# Finding a target mean nearest-neighbour distance among crystals that contain tantalum

Among 12 crystals that contain tantalum, we look for one whose mean nearest-neighbour distance equals 2.7688 Å within 0.0300 Å. SIESTA calculates the mean nearest-neighbour distance at the LDA level for one candidate at a time. The table below lists the known mean atomic mass of each candidate.

| candidate | structure | mean atomic mass (u) |
|---|---|---|
| TaMo3N4 | R-3m | 65.60 |
| TaVS5 | I4mm | 56.03 |
| TaTe2 | Pa-3 | 145.38 |
| ScTaSn2O6 | Pmm2 | 55.93 |
| TaNbO5 | C2/m | 50.55 |
| ScTaO4 | Cmmm | 48.32 |
| TiTaSi2 | P-6m2 | 71.25 |
| Ta3Al5 | P4/mmm | 84.72 |
| TaNb3Sb2As2 | Pmm2 | 106.63 |
| TaWN2 | P3m1 | 98.20 |
| Ta2WMoSe8 | Pmm2 | 106.12 |
| TaSeS | P6_3mc | 97.33 |

Earlier results for crystals that contain tantalum show that a higher mean atomic mass mostly goes with a larger mean nearest-neighbour distance. This guides the choice of the next candidate. The first calculation, for TaSeS, returns a mean nearest-neighbour distance of 2.4895 Å. Below target. Next comes TaNb3Sb2As2, with a higher mean atomic mass (106.63 u), and the result is 2.6565 Å. Too low. The next choice is TaTe2, with a higher mean atomic mass of 145.38 u, and it returns 2.7783 Å. This crystal satisfies the target of 2.7688 Å within the tolerance, and the search closes after three runs.